Using VASP with PBE, we search for the biaxial strain in the (10-10) plane that brings the in-plane stress of Si4Sn (R-3m) to 1.68 GPa within 0.40 GPa. Only the settings -2.4, -1.2, +1.2 and +2.4 % are admissible for the calculations.

At −1.2 %, the initial calculation yields −1.98 GPa.

The value obtained so far is too low. It is known that more stretching needs more tensile stress, so the search moves to +1.2 % and obtains 1.84 GPa.

No further adjustment is required, as this result meets the tolerance.

Between the runs, the exact value of 1.68 GPa corresponds to about +1.10 %.